The task is to find the biaxial strain in the (0001) plane at which ScInN2 (R-3m) has a volume per atom of 11.598 Å³, within 0.030 Å³, using PBEsol calculations in VASP. Here the choice is restricted: a run can be set up at -1.6, -0.8, 0, +0.8 and +1.6 %, but nowhere else.

To begin with, a calculation at 0 % yields 11.881 Å³.
The result so far is too high, and physics points the way: stretching a crystal usually gives it more volume. Moving accordingly to -1.6 % gives 11.610 Å³.
Close enough: the search is complete.